Which of 10 crystals of space group Cmcm has a density of 7.155 g/cm³, within 0.300 g/cm³? The density is calculated for one candidate at a time with PET-OMat-S in UPET 0.3.1. For all candidates, the mean atomic mass is available before the search begins. The values are as follows.

| candidate | mean atomic mass (u) |
|---|---|
| Ti3Co2Si3 | 43 |
| Al2GaN3 | 28 |
| MgHf2O5 | 58 |
| ZrHf2C3 | 81 |
| Fe2OF3 | 31 |
| NaVZnO4 | 29 |
| Hf3AlN | 115 |
| ZrCuAgS3 | 60 |
| NiB | 35 |
| CsAu2I3 | 151 |

Earlier results for crystals of space group Cmcm show that those with a higher mean atomic mass mostly have a higher density. The next candidate is chosen with this in mind.

Starting with NaVZnO4, the calculated density is 3.814 g/cm³. The last result falls short of the target, so ZrHf2C3 is calculated next, with a higher mean atomic mass of 81 u. It gives 10.548 g/cm³. By a straight line through the two latest results, the target lies near a mean atomic mass of 55 u. So next is MgHf2O5, at 58 u: 7.114 g/cm³. This value matches 7.155 g/cm³ within the tolerance, so this crystal is the one that was looked for.